Using PBEsol in Quantum ESPRESSO, we seek the share of La replaced by Y for which the lattice parameter b of La2TaNbO8 (C2) comes to 10.885 Å, allowing a tolerance of 0.020 Å. Only the settings 0, 25, 50, 75 and 100 % were available for the calculations, and any answer must be drawn from them.

The first run, at 75 %, gives 11.008 Å.

Since the value is too high and one point gives no direction, we try 50 % next, which yields 11.123 Å.

The previous step moved away from the target, so we turn to 100 %, on the opposite side, which yields 10.894 Å.

The result falls within the tolerance, which ends the search after three runs.